**Searching among films with (001) faces for a crystal with a chosen ionisation energy**

The aim is to find which of 11 films with (001) faces has an ionisation energy of 4.78 eV, within 0.08 eV, calculating one candidate at a time with PBE in VASP. Listed here is band gap for the candidates, as found in earlier calculations.

```
candidate        crystal structure                   film  band gap (eV)
KF(001)                          –  8 Å, K at the surface           5.11
PbS(001)                 rock salt                 15.1 Å           0.87
Sc5PN4(001)                   I4/m                  4.8 Å           0.54
Si(001)                       Cmcm       12.8 Å, H-capped           0.57
SnS2(001)                    Fd-3m                  5.3 Å           1.16
TiGe2O6(001)                    C2                  5.9 Å           2.78
Ba2MnO3(001)                  C2/c                 12.7 Å           0.56
ZrHfO4(001)                 P2_1/c                  8.1 Å           3.31
Ge(001)                   P4_32_12        5.3 Å, H-capped           1.76
In2WO6(001)               P4_2/mnm                 19.3 Å           1.27
K2Au2GeSe4(001)               Fddd                 11.8 Å           1.50
```

For films with (001) faces, earlier results indicate that ionisation energy is mostly higher where band gap is larger. The search uses this to pick candidates.

Starting with TiGe2O6(001), the calculation gives 7.78 eV.

Since the result is too high, Sc5PN4(001) is chosen next for its smaller band gap of 0.54 eV, and it gives 4.23 eV.

Joining the last two results by a straight line gives a band gap of about 0.89 eV. PbS(001), with 0.87 eV, is nearest among those left and yields 4.40 eV.

Next, K2Au2GeSe4(001) is chosen, since its band gap of 1.50 eV lies nearest to the 1.61 eV given by a straight line through the last two results. It gives 4.94 eV.

From the last two results, a straight line points to a band gap of about 1.31 eV. Closest to that is In2WO6(001), with 1.27 eV, which gives 4.76 eV.

The search is complete after five runs, since this crystal meets the target.